### Selection by change in volume per atom from vanadium-doped crystals that contain oxygen

The search covers 11 vanadium-doped crystals that contain oxygen. Change in volume per atom is calculated successively with r2SCAN+D3(BJ) in the unnamed code until a value within 0.1 % of 1.5 % is found. Table: distance to the site's neighbours per candidate, from earlier calculations.

```
candidate,crystal structure,defect,mean distance to neighbours (Å)
Ba2ZrO4,I4/mmm,"V-doped, cell of 35 atoms",1.9695
CaTa4O11,P6_322,"V-doped, cell of 32 atoms",1.9138
LiTaO3,R3c,"V-doped, cell of 70 atoms",1.9154
CaTiO3,Pnma,"V-doped, cell of 40 atoms",1.9283
ZrSiO4,I4_1/amd,"V-doped, cell of 48 atoms",2.1099
AsPO4,Pnma,"V-doped, cell of 48 atoms",1.7084
GeO2,rutile,"V-doped, cell of 24 atoms",1.9101
SiO2,rutile,"V-doped, cell of 48 atoms",1.8769
NbGaO4,P2/c,"V-doped, cell of 48 atoms",1.9128
HfTiO4,I-4m2,"V-doped, cell of 30 atoms",1.9483
MgO,rock salt,"V-doped, cell of 54 atoms",2.1305
```

The choice of the next candidate follows a trend seen in earlier results for vanadium-doped crystals that contain oxygen: a larger distance to the site's neighbours mostly comes with a smaller change in volume per atom.

The search starts with V-doped CaTiO3, which gives -0.4 %. This is too low, so a crystal with a smaller distance to the site's neighbours is next: V-doped AsPO4, with 1.7084 Å. It gives 1.7 %. Since the value is above the target, V-doped SiO2 is chosen for its larger distance to the site's neighbours (1.8769 Å). Result: 1.5 %. This crystal fits the search, which ends after three runs.